This record asks which of 11 crystals that contain selenium has a band gap of 1.516 eV, to within 0.070 eV. The band gap is calculated for one candidate at a time with HSE06 in VASP 6.6.1. Before these calculations, all geometries had been optimised using r2SCAN. For reference, the mean atomic mass of every candidate is given below.

```
candidate     structure  mean atomic mass (u)
Hg5TeSeS3           R3m                   131
Mn2GaAgSe4        I-42m                    75
NiWSe4             P2/c                    93
Zn4Se3S           P-6m2                    66
Cu2HgPbSeS3          P1                    89
ZnCd5Te4Se2        P3m1                   108
Cu2HgSiTe3Se         P1                   102
Ge2TeSe              Cm                    88
Cd3SeS2            P3m1                    80
Cu2Ag2TeSe         P4mm                    92
MgCd2Se3           P3m1                    81
```

The choice was guided by earlier results for crystals that contain selenium: where the mean atomic mass is higher, the band gap is mostly smaller.

The first candidate is Cu2Ag2TeSe, with a band gap of 0.000 eV.

To bring the value up, a candidate with a lower mean atomic mass is needed. Zn4Se3S, whose mean atomic mass is 66 u, gives 1.694 eV.

Draw a straight line through the last two results. It reaches the target near a mean atomic mass of 69 u. The closest remaining candidate is Mn2GaAgSe4 (75 u), and it gives 1.552 eV.

This crystal is therefore the one sought, and the search ends here.